## Finding a crystal with a wanted maximum zone-centre phonon frequency without LO shift among crystals of space group P3m1

This part looks for a crystal among 10 crystals of space group P3m1 whose maximum zone-centre phonon frequency without LO shift is 285 cm⁻¹, with a tolerance of 10 cm⁻¹. Candidates are calculated one after the other with revPBE, using SIESTA. From previous calculations, the volume per atom is known for all of the candidates. These values are collected in the table.

| candidate | volume per atom (Å³) |
|---|---|
| ZnGeN2 | 12.373 |
| GaBSb2 | 24.782 |
| MgSnP2 | 26.671 |
| Cd4Pb2TeS5 | 31.018 |
| LiCrAsI | 22.979 |
| ZnPbS2 | 28.528 |
| ZnHgS2 | 24.651 |
| InAgPCl | 28.610 |
| Al3As2P | 23.100 |
| ZnSnN2 | 14.571 |

Among crystals of space group P3m1, the maximum zone-centre phonon frequency without LO shift has mostly been found to decrease as the volume per atom becomes larger in earlier results, so this helped decide which candidate to try next. The first calculation is for ZnHgS2 and gives 297 cm⁻¹. Since the result is above the target, a crystal with a larger volume per atom is chosen next. This is GaBSb2, whose volume per atom is 24.782 Å³, and it gives 521 cm⁻¹. Here the rule of thumb fails, because the result for GaBSb2 moved away from the target. The volume per atom alone does not decide the outcome, so the search continues. Since the result is above the target, a crystal with a larger volume per atom is chosen next. This is Cd4Pb2TeS5, whose volume per atom is 31.018 Å³, and it gives 279 cm⁻¹. This matches the target of 285 cm⁻¹ within the tolerance, so the search among the crystals ends here.